This experiment determines, with r2SCAN in VASP 6.6.1, the share of P replaced by Ge at which RuP2 (Pnnm) has a lattice parameter b within 0.0030 Å of 5.9237 Å. Calculations can be carried out at the following settings only: 0, 6.25, 12.5 and 25 %.

Starting at 6.25 %, the calculation yields 5.9116 Å. This is too low. As the direction is not yet known, a second run is made at 0 %, giving 5.8991 Å. Drawing a straight line through the two latest results puts the target near 12.3 %, so the next run is at 12.5 %. It gives 5.9230 Å. With this result inside the tolerance, the search is concluded.

The following table lists the runs in full, in the order in which they were done.

<table>
<tr><th>share replaced (%)</th><th>b (Å)</th></tr>
<tr><td>6.25</td><td>5.9116</td></tr>
<tr><td>0</td><td>5.8991</td></tr>
<tr><td>12.5</td><td>5.9230</td></tr>
</table>